## Search among films with (110) faces for a target electron affinity

Calculations with HSE06 in Quantum ESPRESSO are made for one candidate at a time, to find which of 12 films with (110) faces has an electron affinity of 4.9 eV within 0.1 eV. Prior to these calculations, the structures had been relaxed with PBE. The band gap of each candidate is known from earlier calculations and is listed below.

```
candidate,crystal structure,film,band gap (eV)
KCl(110),–,"8 Å, K at the surface",5.3
Rb2KCl3(110),–,"8 Å, Rb at the surface",5.2
CsRb2I3(110),–,"10 Å, Rb at the surface",3.9
KNa2Cl3(110),–,"8 Å, Na at the surface",4.6
BP(110),zinc blende,9.6 Å,1.3
CsI(110),–,"10 Å, Cs at the surface",4.1
Si(110),Ia-3,"14.1 Å, H-capped",0.4
LiH(110),rock salt,11.4 Å,4.1
AlP(110),zinc blende,15.6 Å,2.0
ScN(110),rock salt,9.6 Å,1.4
SrS(110),rock salt,12.8 Å,3.0
KBH4(110),F-43m,9.4 Å,6.4
```

Among films with (110) faces, a smaller electron affinity is mostly seen where the band gap is larger, according to earlier results. This guides the selection.

The first candidate is CsRb2I3(110), for which an electron affinity of 1.8 eV is obtained. This is too low, so a crystal with a smaller band gap is taken next: BP(110), with 1.3 eV. It gives 4.9 eV. This crystal matches the target of 4.9 eV, and the search is stopped.